# Target volume per atom of CdTe (wurtzite): scan over pressure

The aim was to find the pressure at which the volume per atom of CdTe (wurtzite) reached 33.197 Å³, within 0.070 Å³. This was answered with PBEsol calculations in Quantum ESPRESSO 7.5. Runs were possible only at the following settings: 0, 0.5, 1, 1.5 and 2 GPa.

A first run at 0 GPa gave 34.376 Å³. The next setting, 0.5 GPa, was chosen on the side indicated by the fact that pressure lowers the volume per atom, as the value so far was too high. It gave 33.974 Å³. From the last two runs, a linear estimate pointed to about 1.47 GPa. At 1.5 GPa, the nearest setting available, the result was 33.240 Å³. The result fell within the tolerance, and no further runs were needed.